### Selecting a crystal from crystals that contain aluminium by its magnetocrystalline anisotropy per volume

In this protocol the magnetocrystalline anisotropy per volume of 12 crystals that contain aluminium is calculated one crystal after the other with PBEsol in GPAW 26.7.0 until one of them reaches -1.055 MJ/m³ within 0.080 MJ/m³.

For each candidate, the orbital moment of the most magnetic element is already known from previous calculations, as the table shows.

| candidate | orbital moment of the most magnetic element (μB) |
|---|---|
| Ti2Al5Co (P4/mmm) | 0.0537 |
| AlCo3 (Cu3Au type) | 0.0974 |
| Sc2AlCo (P4/mmm) | 0.0415 |
| Al3Co4Ge (Pmmm) | 0.0155 |
| Mn4Al5Co (P4/mmm) | 0.0426 |
| Mn2AlCo4Ge (P4/mmm) | 0.0262 |
| MnAlCo2 (Heusler) | 0.0254 |
| Ti2MnAl2FePd2 (P-4m2) | 0.0188 |
| Mn6AlGa (P4/mmm) | 0.0099 |
| Al2Fe4Co (R-3m) | 0.0525 |
| Mn2Al3Co (P4/mmm) | 0.0426 |
| Ti2MnAl2FePt2 (P-4m2) | −0.0104 |

Among crystals that contain aluminium, a higher orbital moment of the most magnetic element has in earlier results mostly gone together with a higher magnetocrystalline anisotropy per volume. The search uses this to decide which candidate to try.

The calculation for Sc2AlCo, the first candidate, yields 0.030 MJ/m³. The result is above the target, so we continue with Mn6AlGa, a candidate with a lower orbital moment of the most magnetic element (0.0099 μB), and obtain -1.052 MJ/m³. Since the value falls inside the tolerance, the search ends here with this crystal as the one sought.